The question here is which of 8 crystals that contain silicon has a formation energy of -0.22 eV/atom, within 0.02 eV/atom. The formation energy is calculated one candidate at a time with PBE in Quantum ESPRESSO.

Previous calculations have established the mean nearest-neighbour distance of each candidate. These values are collected here.

```
candidate   structure  mean nearest-neighbour distance (Å)
FeCo2Si       Heusler                                2.437
Si6GeSn5         P3m1                                2.502
MgSiP2           R-3m                                2.499
CoRuSi4          R-3m                                2.325
ZnSiO3            R32                                1.850
CoNi2PtSi4         Pm                                2.313
CoNiPtSi6        Imm2                                2.348
TiMo2Si2C5        R3m                                1.946
```

In earlier results for crystals that contain silicon, crystals with a larger mean nearest-neighbour distance were mostly found to have a higher formation energy. This is taken into account when selecting the next candidate.

1. For FeCo2Si, the first crystal calculated, the result is -0.36 eV/atom.
2. The result lies below the target. We therefore move to a larger mean nearest-neighbour distance and calculate MgSiP2 (2.499 Å), which yields -0.22 eV/atom.

It matches the target of -0.22 eV/atom within the tolerance, and the search stops after two runs.